The task is to find the biaxial strain in the (001) plane at which Ba2HfTiO6 (Fm-3m) has a volume per atom of 14.23 Å³, to within 0.02 Å³. I use PET-OMat-S in UPET for the runs. Only the following settings can be used for a run: 0, +0.8, +1.6 and +2.4 %.

I start at 0 %, which gives 13.94 Å³. At this point the result was too low. It is known that stretching a crystal usually gives it more volume, so the next run used +1.6 % and gave 14.24 Å³. The value is within the tolerance, which completes the search in two runs. Exactly 14.23 Å³ would lie at about +1.547 %, interpolated between the runs.